The question addressed by these PBE calculations in VASP is at which strain along [001] under uniaxial stress the uniaxial stress of ScNbNi2 (Pm) equals 1.915 GPa, within a tolerance of 0.200 GPa. Runs can be performed at -3, -1.5, +1.5 and +3 %, and at no settings in between.

Starting from -1.5 %, the first result is -0.929 GPa.

At this point the result is too low. It is known that more stretching needs more tensile stress. This points the search toward +1.5 %, where the value is 0.781 GPa.

From the last two runs, a linear estimate puts the target at about +3.5 %. The closest setting available is +3 %, and there the result is 1.894 GPa.

That value is close enough to the target of 1.915 GPa, and no further runs are needed.